Among 10 films with (010) faces, a crystal with an ionisation energy of 6.50 eV, within 0.09 eV, is sought. Calculations with r2SCAN+D3(BJ) in the unnamed code are carried out for one candidate after another. All calculations were performed on structures previously relaxed with PBEsol. Earlier calculations provide the band gap of every candidate. The values are shown below.

| candidate | crystal structure | film | band gap (eV) |
|---|---|---|---|
| GaInN2(010) | Cm | 5.0 Å | 0.93 |
| AlGaIn2As3P(010) | Cm | 10.3 Å | 1.17 |
| CaZrS3(010) | Pnma | 3.7 Å | 2.52 |
| AlGa2In3As3P3(010) | Cm | 12.2 Å | 1.29 |
| NbVO4(010) | P2_1/c | 4.7 Å | 0.59 |
| MgZnCdO3(010) | Cm | 8.3 Å | 1.75 |
| RbTlTe(010) | Pnma | 7.7 Å | 1.38 |
| Sc3AlN4(010) | C2/m | 4.6 Å | 0.61 |
| CdSbS2Br(010) | C2/m | 7.8 Å | 2.26 |
| GeSn2N4(010) | P2_1/m | 6.6 Å | 0.70 |

In the earlier results for films with (010) faces, the ionisation energy was mostly higher for crystals whose band gap is larger. This trend guided the order in which candidates were examined. The calculation for the first candidate, MgZnCdO3(010), yields 5.83 eV. The last value lies below the target. Moving to a larger band gap, CdSbS2Br(010) (2.26 eV) is calculated, and 6.32 eV is obtained. A straight line through the last two results puts the target at a band gap of about 2.45 eV. Of the remaining candidates, CaZrS3(010) comes closest (2.52 eV), and it gives 6.45 eV. The target 6.50 eV is thereby met, so this crystal was taken as the one looked for.